Which biaxial strain in the (001) plane yields an effective hole mass of 3.06 mₑ (within 0.01 mₑ) for LiBiTeO6 (Imma)? We answer with r2SCAN calculations in VASP. Runs are possible at 0, +0.5, +1 and +1.5 %, and at no other setting.

We start at 0 % and obtain 3.16 mₑ. We start at the end of the available settings, and the value comes out too high. The remaining settings all lie on one side, so we take +0.5 % next and find 3.06 mₑ. With this run the target 3.06 mₑ is met within the tolerance. The search is complete after two runs.